Here I looked for the biaxial strain in the (001) plane that gives ZrHfNi2Si4 (Pm) a strain normal to the plane of 1.8 %, allowing a deviation of 0.4 %. All runs used LDA in VASP 6.6.1. One thing to be aware of is that the setting cannot be varied freely. Runs are possible at -3, -1.5, +1.5 and +3 % and at no other values.

At +1.5 %, the starting point, the result is -1.7 %.

The current result is too low, and a crystal that is stretched in a plane usually gets thinner across it. Putting those two together, the next setting to try was -1.5 %. It gave 1.7 %.

This is close enough to the target of 1.8 %, and the search ends after two runs.